**Share of In replaced by Ga as a handle on the mean nearest-neighbour distance of AlIn2As2P (Imm2)**

Using PET-MAD-S 1.6 in UPET 0.3.1, we vary the share of In replaced by Ga for AlIn2As2P (Imm2) until its mean nearest-neighbour distance comes to 2.467 Å, within 0.005 Å. Keep in mind that runs can be done only at 0, 25, 50, 75 and 100 %.

At 100 %, the first result is 2.402 Å. Starting from an extreme setting gave a value that is too low. That leaves settings on one side only, and the next run, with 75 %, gives 2.417 Å. The step helped but did not go far enough. At 50 %, further along, the result is 2.438 Å. A straight line through the two latest results hits the target at about 15 %. The closest setting is 25 %, with a result of 2.457 Å. The last step went the right way but not far enough, so we go further, to 0 %. It gives 2.481 Å. Neither 0 % nor 25 % gives a result within the tolerance, although the target of 2.467 Å lies between them and no setting lies between the two. Of these, 25 % is closest, with 2.457 Å. Drawing a straight line between the two results, the target would be reached at about 15 %.